At which strain along [001] under uniaxial stress does the volume per atom of CeCdNi4 (F-43m) reach 14.897 Å³, within 0.006 Å³? I answer this question with PBE calculations in VASP 6.6.1. The settings at which I am able to carry out runs are -1.5, -0.75, 0, +0.75 and +1.5 %.

A run at +0.75 % comes first, and it yields 14.864 Å³.

My result is too low at this point. Since stretching a crystal usually gives it more volume, the next setting should be +1.5 %. It gives 14.897 Å³.

The result is close enough to the target, so I end the search after two runs.